**Searching crystals that contain nickel for a target minimum direct gap**

We searched 9 crystals that contain nickel for one with a minimum direct gap of 1.397 eV, within 0.100 eV. Each candidate was calculated in turn with r2SCAN in VASP 6.6.1. Before these calculations, the structures were relaxed with PBEsol.

The mean atomic mass of each candidate is known and given in the table.

```
candidate,structure,mean atomic mass (u)
BaNi2P2O8,R-3,34.20
K2NiF6,Fm-3m,27.88
NiSi3P4,I-42m,33.36
LuScNi2Sb2,R3m,96.81
TiNiSi,half-Heusler,44.88
Y2Ni2BiSb,R3m,104.32
Cs2NiF6,Fm-3m,48.72
NiF2,rutile,32.23
Y6NiI10,P-1,109.48
```

The choice of candidates followed a trend from earlier results for crystals that contain nickel. In these, the minimum direct gap mostly falls as the mean atomic mass rises. We began with NiF2, which gives 3.050 eV. The value is too high. The next candidate, LuScNi2Sb2, has a higher mean atomic mass of 96.81 u and gives 1.266 eV. To raise the result, we chose Cs2NiF6, whose mean atomic mass is lower (48.72 u). This gives 2.481 eV. The search ended without a match. From the results so far and the search rule, the wanted crystal should have a mean atomic mass between 48.72 u and 96.81 u. None of the untried candidates lies in this range. The closest result was that of LuScNi2Sb2, with 1.266 eV.